**Finding the biaxial strain in the (0001) plane that gives TiMn2 (P6_3/mmc) a chosen strain normal to the plane**

We want the biaxial strain in the (0001) plane that brings the strain normal to the plane of TiMn2 (P6_3/mmc) to -1.79 %. A deviation of up to 0.20 % is accepted. The runs use MACE-MPA-0, in MACE. Only a fixed set of settings is allowed: -2.4, -1.2, +1.2 and +2.4 %.

A first calculation at -2.4 % gives 2.32 %. So far the value is too high. Since a crystal that is stretched in a plane usually gets thinner across it, the search moves to +1.2 %. The result is -1.14 %. From the last two runs, a linear estimate gives roughly +1.9 %. The closest setting we can use is +2.4 %. There the value is -2.23 %. We stop here with no setting found. Between the neighbours +1.2 % and +2.4 %, the results straddle -1.79 %. Neither is within the tolerance. +2.4 % is nearest, giving -2.23 %. A straight line through both results hits the target at around +1.9 %.